**Reaching a target band gap in W4Se5S3 (P3m1) by varying the biaxial strain in the (0001) plane**

The question: at which biaxial strain in the (0001) plane does the band gap of W4Se5S3 (P3m1) reach 0.93 eV, within 0.01 eV? Calculations with revTPSS in VASP answer it. These calculations use structures that were relaxed with r2SCAN+D3(BJ). Runs are available only at -2, -1, 0, +1 and +2 %.

We begin at 0 %. The result is 0.70 eV.

Too low so far. We cannot yet tell which way to move. The second run, at -1 %, yields 0.90 eV.

We moved in the right direction, but too little. The next setting, -2 %, goes further. The result is 0.93 eV.

The target was 0.93 eV. This result lies within the tolerance, so we stop after three runs.